A search for a given ionisation energy among films with (11-20) faces

We search 14 films with (11-20) faces for an ionisation energy of 6.598 eV, within 0.100 eV, using HSE06+D3(BJ) calculations in VASP, one candidate after another. Before these calculations, the structures had been relaxed with another method, PBE.

For each candidate, the band gap was obtained in earlier calculations. The values are collected here.

```
candidate         crystal structure    film  band gap (eV)
LiCl(11-20)                wurtzite   7.9 Å          7.149
Na6BiSb(11-20)                P-6m2  13.6 Å          0.447
GaAgSbCl(11-20)                 R3m   8.7 Å          2.144
Cd2SeS(11-20)                  P3m1   4.3 Å          3.173
GdInN2(11-20)                  R-3m   3.5 Å          1.010
InN(11-20)                 wurtzite   7.1 Å          1.281
ZnCd2S3(11-20)                 P3m1   6.1 Å          2.944
Al2GaAsP2(11-20)               P3m1   7.9 Å          1.938
ZnCdTe2(11-20)                  R3m   9.0 Å          2.292
RbKH2(11-20)                   R-3m   8.3 Å          3.139
AlInS3(11-20)                   R3c  12.7 Å          2.451
AlGaBiSb(11-20)                 R3m   9.0 Å          1.090
MgZnO2(11-20)                  P3m1   6.6 Å          3.817
In2SbAs(11-20)                  R3m   9.1 Å          1.215
```

For films with (11-20) faces, the band gap and the ionisation energy mostly rise together in earlier results, with a larger band gap going with a higher ionisation energy. The choice below follows this.

The search begins with Na6BiSb(11-20), whose ionisation energy is 3.780 eV. Since the result is too low, we pick a crystal with a larger band gap, namely MgZnO2(11-20) (3.817 eV), and get 6.948 eV. Taking a straight line through the last two points, the target falls at a band gap of about 3.445 eV. Nearest among the rest is Cd2SeS(11-20) at 3.173 eV, giving 6.633 eV. The search among the candidates therefore ends with this crystal, whose result lies within the tolerance.